The search covers 11 crystals of four elements, with a mean nearest-neighbour distance of 2.30 Å, within 0.04 Å, as the aim. One candidate at a time is calculated with PBE+D3(BJ) in VASP. The candidates and their known mean atomic mass are these:

```
candidate    structure  mean atomic mass (u)
GaIn5Te2Se4         Cm                101.24
NaSbTeSe        Pmn2_1                 87.83
In2Au3SnBi3       P3m1                174.02
Bi5AsTe5Se4       P3m1                138.25
TiZnBi2O6         P4mm                 62.72
V2Mo2SeS7           Pm                 49.76
ZrGePb2O6         Pmm2                 67.42
Sc2HgTe2O2         R3m                 82.53
YPTe2Se2         P-6m2                 88.84
InB3P2N2          P3m1                 29.65
Mo4Te3Se2S3         Pm                 85.06
```

The choice is guided by earlier results for crystals of four elements, in which the mean nearest-neighbour distance is mostly larger where the mean atomic mass is higher.

1. The calculation for GaIn5Te2Se4, taken first, yields 2.66 Å.
2. Since the result lies above the target, the next candidate should have a lower mean atomic mass. The choice is TiZnBi2O6 (62.72 u), giving 1.97 Å.
3. A straight line through the two latest results suggests a mean atomic mass near 81.14 u. The remaining crystal closest to it is Sc2HgTe2O2 (82.53 u), with a result of 2.37 Å.
4. Too high. Moving to a lower mean atomic mass, the next candidate is ZrGePb2O6 (67.42 u), which gives 2.01 Å.

After four runs, the search closes without a match. The guiding rule and the data gathered point to a mean atomic mass between 67.42 u and 82.53 u, but none of the remaining candidates lies there. The nearest value obtained was that of Sc2HgTe2O2, at 2.37 Å.